Searching over the uniaxial strain along x for a chosen pressure of TiC (rock salt)

The question is at which uniaxial strain along x the pressure of TiC (rock salt) reaches 2.5 GPa, within 0.3 GPa. I answered it with calculations using r2SCAN in the unnamed plane-wave code. The available runs are at -4.88, -0.93, -0.67, +0.97 and +3.52 %, and computing at any other setting was not possible.

The first run, at -4.88 %, gives 15.9 GPa. The value so far is too high. Since stretching a crystal lowers the pressure in it, the next setting to try is -0.93 %, which gave 2.5 GPa. That is within tolerance of the target, so the search stops here.